Searching crystals that contain selenium for a given band gap

The question here is which of 13 crystals that contain selenium reaches a band gap of 3.5 eV, within 0.1 eV. Candidates are calculated one after the other with r2SCAN, using GPAW. The geometries were not relaxed with the method used for the values here, but with PBE.

Each candidate's mean atomic mass was available from the start and is listed below.

<table>
<tr><th>candidate</th><th>mean atomic mass (u)</th></tr>
<tr><td>NaH6SeO6F (R3)</td><td>14.9</td></tr>
<tr><td>AgSe3 (Im-3m)</td><td>86.2</td></tr>
<tr><td>Li8SeS3 (Pm-3m)</td><td>19.2</td></tr>
<tr><td>TaNbSe3 (P2_1/m)</td><td>102.2</td></tr>
<tr><td>InSe (I4/mcm)</td><td>96.9</td></tr>
<tr><td>GeSe2 (I-42d)</td><td>76.9</td></tr>
<tr><td>Sn2SeS (Pmmn)</td><td>87.1</td></tr>
<tr><td>CdSe (wurtzite)</td><td>95.7</td></tr>
<tr><td>AlAgSe2 (I-42d)</td><td>73.2</td></tr>
<tr><td>Ga2Cu2Se3S (C2)</td><td>66.9</td></tr>
<tr><td>HfSe2 (P4_2/nmc)</td><td>112.1</td></tr>
<tr><td>TlBiTeSe (C2/m)</td><td>155.0</td></tr>
<tr><td>AgTe2Se (I4/mmm)</td><td>110.5</td></tr>
</table>

Within crystals that contain selenium, previous results show an opposite trend between the two properties: as the mean atomic mass increases, the band gap mostly decreases. The next candidate is chosen with this in mind.

1. The search begins with Ga2Cu2Se3S, which gives 0.5 eV.
2. To bring the result up, the search picks a crystal with a lower mean atomic mass: NaH6SeO6F (14.9 u). It gives 3.7 eV.
3. A linear estimate from the last two results places the target near a mean atomic mass of 18.2 u. The closest remaining candidate is Li8SeS3, at 19.2 u. It gives 3.6 eV.

This crystal meets the target of 3.5 eV, which ends the search.